Here I determine the biaxial strain in the (0001) plane at which SiGe5 (P-3m1) reaches a maximum zone-centre phonon frequency without LO shift of 418 cm⁻¹, within 1 cm⁻¹, by calculation with r2SCAN in GPAW. For the calculations, I am limited to -3, -2, -1 and 0 %.

A first run at -3 % yields 426 cm⁻¹.

Starting from the extreme setting gave a value that is too high, so I move inward to -2 %. The result is 418 cm⁻¹.

I am now within the tolerance of the target and stop after two runs.